Band gap of HfS2 (single layer) versus share of S replaced by Se: search for a target value

The aim is to find the share of S replaced by Se at which the band gap of HfS2 (single layer) reaches 1.13 eV, within 0.02 eV. Calculations with HSE03 in VASP 6.6.1 are used. Structural relaxation preceded these calculations and was done with PBE. Runs can be made at 0, 25, 50, 75 and 100 % and at no other settings.

The first run, at 0 %, gives 1.92 eV.

With the value of the first run too high at the extreme setting, the search can proceed in one direction only. It continues with 25 %, giving 1.51 eV.

A linear estimate from the last two runs gives about 48 %. The closest setting available is 50 %, which yields 1.23 eV.

The last step went the right way but not far enough, so 75 % is next. It gives 1.19 eV.

The change went the right way but fell short, so the next run is at 100 %, giving 1.14 eV.

This is within tolerance of the target, 1.13 eV, and the search ends after five runs.